Searching crystals of two elements for a chosen shortest interatomic distance

Here are 11 crystals of two elements. We want one whose shortest interatomic distance comes to 2.50 Å, within 0.03 Å. Candidates are calculated one after another with PBE+D3(BJ) in the unnamed code.

The mean atomic mass of each candidate is known in advance, as the table shows:

| candidate | structure | mean atomic mass (u) |
|---|---|---|
| SnO | P4/nmm | 67.4 |
| Li2O | P-3m1 | 10.0 |
| SnS | GeS type | 75.4 |
| SnO | litharge | 67.4 |
| LaI3 | Cmcm | 129.9 |
| MgS | rock salt | 28.2 |
| Bi4Te3 | R-3m | 174.1 |
| ScCl3 | R-3 | 37.8 |
| PbO | P4/nmm | 111.6 |
| GaSb | rock salt | 95.7 |
| GaAs | rock salt | 72.3 |

Among crystals of two elements, a higher mean atomic mass usually goes with a larger shortest interatomic distance. The search uses this as a guide. The search opens with GaAs. Its shortest interatomic distance is 2.66 Å. The result is too high. The next pick is ScCl3, with a lower mean atomic mass of 37.8 u. It returns 2.49 Å. This crystal is the one the search was looking for.